What biaxial strain in the (100) plane brings the strain normal to the plane of ZnAg6Sn (Pmm2) to 1.0 %? We accept anything within 0.2 % and find it with PBEsol calculations in VASP 6.6.1. Keep in mind that runs are possible only at -2.4, -1.2, +1.2 and +2.4 %, and at no other setting.

A first run at +1.2 % gives -1.2 %. The value so far is too low. We know that a crystal that is stretched in a plane usually gets thinner across it, so the next setting should be on the side this points to. That is -2.4 %, and it gives 2.1 %. Putting a straight line through the last two results puts the target at roughly -1.2 %. The closest setting is -1.2 %, and there we get 1.1 %. That falls within the tolerance, so we are done.